The biaxial strain in the (001) plane at which Al3Ga3Fe2 (P2/m) reaches a target density

We want to find the biaxial strain in the (001) plane at which the density of Al3Ga3Fe2 (P2/m) reaches 5.184 g/cm³, within 0.005 g/cm³. To answer this, we run calculations with PBE in GPAW. We can only run the calculations at 0, +0.5, +1 and +1.5 %.

The first run, at 0 %, gives 5.220 g/cm³.
The current value is too high, and stretching a crystal usually lowers its density. The next setting is therefore +0.5 %. It returns 5.186 g/cm³.
Since the value is within the tolerance, the search ends.